Here is the question. At which pressure does the lattice parameter c of CoNi2Cu2 (R3m) reach 30.26 Å, within 0.03 Å? We answer it with PBEsol calculations in VASP 6.6.1. Nothing between the listed points is computed. The available settings are 0, 5, 10 and 15 GPa.

The first run is at 0 GPa. It gives 30.50 Å.

The value came out too high. What we know is that pressure usually shortens the lattice parameters. So 10 GPa is the sensible next step. It gives 30.03 Å.

Draw a straight line through the last two runs. It hits the target at about 5.1 GPa. The nearest setting we can use is 5 GPa, and it gives 30.25 Å.

This is close enough to 30.26 Å. We are done, after three runs.